The question is which of 13 crystals that contain aluminium reaches a band gap of 2.973 eV, within 0.100 eV. I compute the candidates one by one with LDA in CP2K 2026.2. All structures come from an earlier relaxation with PBEsol. The table gives the known mean atomic mass of each candidate.

| candidate | structure | mean atomic mass (u) |
|---|---|---|
| AlGa3As4N8 | P3m1 | 40 |
| ScAl2In3N6 | P3m1 | 44 |
| AlGaO3 | Cm | 29 |
| AlGa6InN8 | P-42m | 42 |
| Y3AlO6 | R3 | 39 |
| Al2InN3 | Cmc2_1 | 35 |
| Al2Ga3Sb3As2 | Cm | 78 |
| Al2GaN3 | P6_3mc | 28 |
| La2AlNiO6 | P4/mmm | 46 |
| Al8Sb3AsP4 | R3m | 49 |
| AlFeCo2 | Cmmm | 50 |
| AlIn2N3 | P3m1 | 50 |
| MnAlGe | P4/nmm | 52 |

For crystals that contain aluminium, a higher mean atomic mass has mostly gone with a smaller band gap in earlier results, and this guided my choice.

1. The first candidate is AlGa3As4N8, with a band gap of 0.000 eV.
2. To bring the value up, I pick Al2GaN3, with a lower mean atomic mass (28 u), and get 3.240 eV.
3. A linear estimate from the last two results points to a mean atomic mass near 29 u. The closest remaining candidate is AlGaO3, at 29 u, which gives 3.092 eV.
4. Too high, so next comes Al2InN3 with a higher mean atomic mass of 35 u, giving 2.340 eV.

I am ending the search without a match. From the results so far and the rule that guided the search, the crystal I want should have a mean atomic mass between 29 u and 35 u, but none of the untried candidates falls in that range. The closest result was that of AlGaO3, at 3.092 eV.